Choosing the biaxial strain in the (001) plane that gives BaNb2PbO6 (P4mm) a wanted volume per atom

We want the biaxial strain in the (001) plane at which BaNb2PbO6 (P4mm) has a volume per atom of 14.193 Å³, give or take 0.030 Å³. To find it we run CHGNet 0.3.0 calculations with the chgnet package. Keep in mind, though, that runs are possible at -1, 0, +1 and +2 % and nowhere in between.

Our opening run at +1 % yields 14.370 Å³. The value so far is too high, and since stretching a crystal usually gives it more volume, the next setting to try is -1 %, which gives 14.034 Å³. The linear estimate from the last two runs is about -0.1 %. We take 0 %, as close as we can get, which gives 14.197 Å³. That is close enough, and with three runs made the search is finished.

To keep track of everything, the table below collects every run described above, in the order it was made.

```
strain (%)  volume per atom (Å³)
1                         14.370
-1                        14.034
0                         14.197
```